### Finding a crystal with a chosen electron affinity among films that contain bromine

One at a time, candidates from 12 films that contain bromine are calculated with PBEsol in Quantum ESPRESSO, until one shows an electron affinity of 1.56 eV within 0.10 eV.

Earlier calculations provide the band gap for all candidates, shown in the table.

| candidate | crystal structure | film | band gap (eV) |
|---|---|---|---|
| LiCuBr2(100) | Pmn2_1 | 6.0 Å | 2.360 |
| CaBrCl(111) | – | 8 Å, Br at the surface | 4.877 |
| RbK2Br3(001) | – | 10 Å, K at the surface | 4.208 |
| Li2BrF(11-20) | – | 8 Å, F at the surface | 4.863 |
| CsBrF(110) | I4/mmm | 9.1 Å | 2.625 |
| Sc2BiSeBrO3(101) | – | 7 Å, Se at the surface | 2.577 |
| Si3GeBr(010) | – | 13 Å, H-capped, Br at the surface | 0.372 |
| Cs2SnBrCl5(100) | I4mm | 7.4 Å | 2.573 |
| YTlBr4(010) | Cmmm | 15.7 Å | 2.794 |
| NaBr(110) | rock salt | 10.5 Å | 3.621 |
| K5Br2Cl3(100) | Immm | 6.7 Å | 3.985 |
| PbHBrO(100) | Pnma | 7.3 Å | 2.854 |

For films that contain bromine, earlier results suggest that the electron affinity is mostly smaller where the band gap is larger. The choice of candidates follows this trend. Starting with NaBr(110), the electron affinity comes out at 2.29 eV. That is too high, so a crystal with a larger band gap comes next: RbK2Br3(001), whose band gap is 4.208 eV. It gives 1.82 eV. On a straight line through the two latest results, the target corresponds to a band gap near 4.533 eV. Next is Li2BrF(11-20), the closest of those left at 4.863 eV. It gives 1.50 eV. This crystal is the one that was looked for, so the search ends after three runs.